For Zn2SeS (P-4m2) we search for the biaxial strain in the (001) plane that gives a volume per atom of 21.18 Å³ within 0.02 Å³. Each run is an r2SCAN calculation in GPAW. Runs are possible only at 0, +0.75, +1.5 and +2.25 %.

Our first setting is 0 %. It gives 20.93 Å³. The value so far is too low. Since stretching a crystal usually gives it more volume, the next setting to try is +0.75 %, which gives 21.06 Å³.

A linear estimate from the last two runs points to about +1.44 %. We run at the closest available setting, +1.5 %, and get 21.18 Å³. The result lies within the tolerance, and we stop the search at this point.